# Picking out one of the crystals of space group Pnnm with a given formation energy

Among 12 crystals of space group Pnnm, which one has a formation energy of -0.700 eV/atom, within 0.090 eV/atom? We calculate the formation energy one candidate at a time with PBE+U in VASP. The table below gives the mean atomic mass, which we already have for each candidate.

```
candidate    mean atomic mass (u)
Al2Fe3O6                     28.9
Na4Al2CoO6                   23.1
EuFe2Co2Ge2                  75.3
GdRe3MoSi2                  124.0
MgAl2Fe2O6                   26.0
GdGa2Fe4                     74.3
LiGd2SiGe2                   82.5
GdEr2Al2                    109.1
GdHo2Al2                    108.2
Li4MnB2O6                    15.4
Sr2EuCu8Pb3                 104.1
MnHg4B2O6                    75.0
```

So, going by earlier results for crystals of space group Pnnm, a higher mean atomic mass mostly means a higher formation energy, and that is how the candidate is chosen.

1. Our first pick is GdRe3MoSi2. It comes out at -0.381 eV/atom.
2. The value lies above the target. A crystal with a lower mean atomic mass should help, so GdEr2Al2 (109.1 u) is next, giving -0.312 eV/atom.
3. For GdEr2Al2 the rule of thumb fails, and the result drifts away from the target. So the mean atomic mass isn't everything, and we carry on. We're above the target, so we pick Sr2EuCu8Pb3, whose mean atomic mass of 104.1 u is lower. That gives -0.067 eV/atom.
4. The rule of thumb let us down with Sr2EuCu8Pb3, whose result moved away from the target. The mean atomic mass is only part of the picture, and we continue. We're above the target, so we pick LiGd2SiGe2, whose mean atomic mass of 82.5 u is lower. That gives -0.652 eV/atom.

So this is the crystal we were looking for.